A screen of crystals of space group Cm by minimum direct gap

Which of 11 crystals of space group Cm has a minimum direct gap of 0.4 eV, within 0.1 eV? The minimum direct gap was calculated for one candidate at a time with r2SCAN+D3(BJ) in GPAW 26.7.0. The formation energy of each candidate is known from earlier calculations and is listed in the table below.

| candidate | formation energy (eV/atom) |
|---|---|
| In5BiTe9 | -0.3590 |
| Bi3SbTe5S | -0.2480 |
| In4Bi2Te8Se | -0.3562 |
| Hf4Se3S5 | -1.7734 |
| W3TeSe2S3 | -0.7062 |
| W2TeSe2S | -0.5680 |
| AlIn7Se8 | -0.6845 |
| Ga4TeSe3 | -0.6065 |
| Ga6Se5S | -0.7092 |
| W4Te3Se5 | -0.4183 |
| Hf2SeS3 | -1.8163 |

The selection is guided by earlier results for crystals of space group Cm: in these, a higher formation energy mostly goes with a smaller minimum direct gap. The value obtained for Hf2SeS3, the starting candidate, is 1.2 eV. As the result exceeds the target, the search moves to a higher formation energy. The next candidate, AlIn7Se8 (-0.6845 eV/atom), yields 1.0 eV. To lower the result, a candidate with a higher formation energy is needed. Bi3SbTe5S, at -0.2480 eV/atom, gives 0.5 eV. This crystal meets the target within the tolerance and is the one sought.